Using RPBE in SIESTA, we look for the biaxial strain in the (100) plane that brings the volume per atom of AlGa5N6 (Cm) to 12.186 Å³, with a tolerance of 0.040 Å³. The available settings are limited to 0, +1.5, +3 and +4.5 %.

The first calculation is done at 0 %. It comes out at 11.906 Å³. Our current value is too low, and stretching a crystal usually gives it more volume. The search therefore moves to +1.5 %, which gives 12.167 Å³. The result is close enough to the target, so we are done after two runs.